For Na3BS3 (C2/c), we look for the share of S replaced by Se at which the formation energy comes to −0.996 eV/atom, allowing a deviation of 0.007 eV/atom. Each run uses r2SCAN+D3(BJ) in GPAW 26.7.0. Calculations are available only at the following settings: 0, 33.3, 66.7, 83.3 and 100 %.

To start, we try 100 %, which gives −0.976 eV/atom.

Our first choice was an extreme setting, and it produced a value that is too high. Only one side of the range is left to search. Running 83.3 % gives −1.012 eV/atom.

Here the search ends without success. The results for 83.3 % and 100 %, two neighbouring settings, bracket the target of −0.996 eV/atom, and neither is close enough. We report 83.3 % as the closest, with −1.012 eV/atom. A straight line between the two would reach the target at about 91 %.